**Search over strain along [001] under uniaxial stress for the density of Ti2Si3Ge (C222)**

Target: a density of 4.68 g/cm³ for Ti2Si3Ge (C222), within 0.01 g/cm³. Setting varied: strain along [001] under uniaxial stress. Method: PBE in VASP 6.6.1. The data set covers -1.2, 0, +1.2 and +2.4 % and no other settings.

The first run, at -1.2 %, gives 4.82 g/cm³. The value so far is too high. Since stretching a crystal usually lowers its density, the next run uses +1.2 %. It gives 4.72 g/cm³. By a straight line through the last two points, the target lies at about +2.2 %. Nearest setting: +2.4 %. Result: 4.67 g/cm³. The result is within the tolerance, so no further run is needed.